## Locating a chosen band gap among crystals that contain magnesium

Calculations with HSE06, carried out in VASP 6.6.1 for one candidate after another, are used to find which of 9 crystals that contain magnesium has a band gap of 1.374 eV within 0.100 eV. For the structures themselves, a prior relaxation with r2SCAN+rVV10 was used. The following table gives the mean atomic mass, known already, for all candidates.

| candidate | mean atomic mass (u) |
|---|---|
| MgSi2 (rutile) | 27 |
| MgS (Cmcm) | 28 |
| MgO (P4/mmm) | 20 |
| MgGe2 (rutile) | 57 |
| Mg2ZnGe3O6 (Pm) | 36 |
| Mg2ZnSn3O6 (Pm) | 47 |
| MgSn3O4 (Amm2) | 56 |
| MgCdSn2O4 (P4mm) | 55 |
| MgC2 (rutile) | 16 |

Within crystals that contain magnesium, earlier results show the band gap mostly falling as the mean atomic mass rises, so that a higher mean atomic mass points to a smaller band gap. This guides the selection. The first candidate is MgCdSn2O4, whose band gap comes out at 1.724 eV. The result lies above the target. The next candidate therefore has a higher mean atomic mass, namely MgGe2 at 57 u, and gives 0.000 eV. Being too low, the value points to a lower mean atomic mass. Accordingly, MgSn3O4 (56 u) is calculated next, giving 1.434 eV. That matches the target of 1.374 eV within the tolerance, so this is the crystal that was looked for.